# How the biaxial strain in the (100) plane sets the in-plane stress of KLiSnN2 (P-4m2)

At what biaxial strain in the (100) plane does the in-plane stress of KLiSnN2 (P-4m2) reach 1.0 GPa, to within 0.1 GPa? Calculations with PET-OMat-S in UPET answer the question. The choice is limited, as the calculations can be carried out only at -1, -0.5, +0.5 and +1 %.

At -1 %, the starting point, the result is -1.1 GPa.
So far the value is too low. Since more stretching needs more tensile stress, the next setting to try is +0.5 %, which gives 0.5 GPa.
The linear estimate from the two latest runs is about +0.97 %. Running at +1 %, the nearest possible setting, gives 1.1 GPa.
The result is within the tolerance, so the search finishes after three runs.